Our goal here: a volume per atom of 10.58 Å³ for MnO2 (Fd-3m), within 0.02 Å³, by choosing the right pressure. All runs are done with PBEsol in the unnamed code. The available settings are -2, -1, 0, 0.3, 0.7 and 1.5 GPa. Nothing in between can be computed.

The first setting is 0 GPa, which gives 10.71 Å³. It helps to remember that pressure lowers the volume per atom. Our value is too high, so 0.3 GPa is the next setting on the right side, and it gives 10.68 Å³.

Drawing a straight line through the last two results, the target lies near 1.30 GPa. The nearest available setting, 1.5 GPa, gives 10.57 Å³. The result lies within the tolerance, which completes the search.